At which biaxial strain in the (0001) plane does the in-plane stress of MgTe (wurtzite) come to 0.4 GPa, within 0.1 GPa? I answered this with PBE calculations in VASP. Runs can be done at -1.5, -0.75, +0.75 and +1.5 % and at no other setting.

I began with a run at −0.75 % and got −0.5 GPa. The current value is too low. More stretching needs more tensile stress, so I chose +1.5 % as the next setting. It gave 0.9 GPa.

A straight line through the last two runs reaches the target at about +0.70 %. The nearest setting available is +0.75 %, and it gave 0.4 GPa. Since this lies within the tolerance, no further runs were needed. The search took three runs in total.